## Screening crystals that contain nickel for a target density of states near the Fermi level

We look among 12 crystals that contain nickel for one with a density of states near the Fermi level of 1.6 states/eV per atom, within 0.1 states/eV per atom. Each candidate is calculated separately with PBEsol in VASP 6.6.1.

Earlier calculations give the volume per atom of each candidate, as listed in the table below.

```
candidate	structure	volume per atom (Å³)
MnCo2Ni4Ru	P-4m2	10.96
NiCuPdSb	Pmmm	14.17
Al4NiPt3	R3	13.90
Fe2CoNi	P3m1	9.96
Ti2NiSi	I-4m2	13.56
Ba2NiWS6	Fm-3m	20.62
CoNi2Ru	F-43m	11.40
CoNiPd2Ge4	Pm	14.36
MnGaNi2	I4/mmm	11.61
Li2Ni2CS	P4mm	12.12
Ni3PdSiGe	P3m1	11.85
CoNi3	P6_3/mmc	10.40
```

What we know from crystals that contain nickel is that a larger volume per atom tends to come with a lower density of states near the Fermi level. The choice of candidates follows from this.

The first candidate is CoNiPd2Ge4, and its density of states near the Fermi level comes out as 0.3 states/eV per atom.

As the value falls short of the target, the next candidate is chosen with a smaller volume per atom. This is Fe2CoNi (9.96 Å³), which yields 1.8 states/eV per atom.

The linear estimate through the last two points is a volume per atom of about 10.55 Å³. We calculate CoNi3, whose volume per atom of 10.40 Å³ is closest, and get 1.5 states/eV per atom.

This crystal matches the target of 1.6 states/eV per atom, and the search ends after three runs.